Our target is a minimum direct gap of 1.155 eV for WO3 (P2_1/c), within 0.030 eV. We vary the biaxial strain in the (100) plane and calculate each setting with LDA in SIESTA. All structures here are relaxed beforehand with PBEsol. We treat the settings as a discrete list: -3, 0, +1.5 and +3 %. A run at any value outside this list is not possible.

We begin at +3 %, which gives 1.028 eV. Our first choice is the setting at one end of the range, and the result is too low. Only one side is left to search. We continue with +1.5 %, which gives 1.155 eV. With this value inside the tolerance, the search is complete after two runs.